## Finding the biaxial strain in the (001) plane at which GaAlP2 (P-4m2) reaches a target band gap

In this protocol the biaxial strain in the (001) plane is varied until the band gap of GaAlP2 (P-4m2), calculated with PBEsol in VASP, matches 1.312 eV within 0.010 eV. Runs are available at -3, -2, -1 and 0 % and at no other setting.

Starting at 0 %, we obtain 1.367 eV.

The extreme setting used in the first run produced a value that was too high, which leaves only one side of the range open. The run with −1 % follows and gives 1.312 eV.

That is close enough to the target, so the search stops at this point, having taken two runs.